Adjusting the strain along [0001] under uniaxial stress to set the density of Ge6SnC (P3m1)

The search concerned Ge6SnC (P3m1): at which strain along [0001] under uniaxial stress would its density be 5.554 g/cm³, within 0.008 g/cm³? It was carried out with r2SCAN in VASP 6.6.1. Only the settings 0, +1, +2 and +3 % were open to calculation.

The search began at 0 %, where the value came out at 5.569 g/cm³.

So far the result had been too high. It is known that stretching a crystal usually lowers its density. The search therefore moved to +2 %, and this gave 5.488 g/cm³.

The target lay between the results at 0 % and +2 %, so the next run was made at +1 %, between the two. It gave 5.529 g/cm³.

0 % and +1 % were neighbouring settings, and the target of 5.554 g/cm³ lay between their results, yet neither came within the tolerance. The closer was 0 %, with 5.569 g/cm³. A straight line between the two results reached the target at about +0.4 %.